Searching crystals of four elements for a wanted maximum zone-centre phonon frequency without LO shift

The task: among 10 crystals of four elements, find a crystal with a maximum zone-centre phonon frequency without LO shift of 483 cm⁻¹, within 20 cm⁻¹. MACE with MACE-MPA-0+D3(BJ) calculates one candidate after another.

For each candidate, the bulk modulus is already known from earlier calculations:

| candidate | bulk modulus (GPa) |
|---|---|
| Sb4AsTe4Br (Cm) | 33.15 |
| ZnIn6SiN8 (Pm) | 115.70 |
| Ga3B2SbAs4 (R3m) | 67.89 |
| NbAlSi2O8 (I-4m2) | 242.60 |
| ZnCdPbO4 (Pmma) | 121.81 |
| Sr2TaBiO6 (P2_1/c) | 117.55 |
| AlGa2AsP2 (P3m1) | 88.05 |
| BaCaTi2O6 (P4mm) | 125.79 |
| BaLaGaO4 (I4mm) | 131.84 |
| Ga2In2Bi3As (R3m) | 48.57 |

The choice follows a trend from earlier results for crystals of four elements: those with a higher bulk modulus mostly have a higher maximum zone-centre phonon frequency without LO shift.

A first calculation for BaCaTi2O6 yields 762 cm⁻¹. The result lies above the target. We therefore turn to Ga3B2SbAs4, whose bulk modulus of 67.89 GPa is lower, and obtain 481 cm⁻¹. With this result, the search has found the crystal it needs.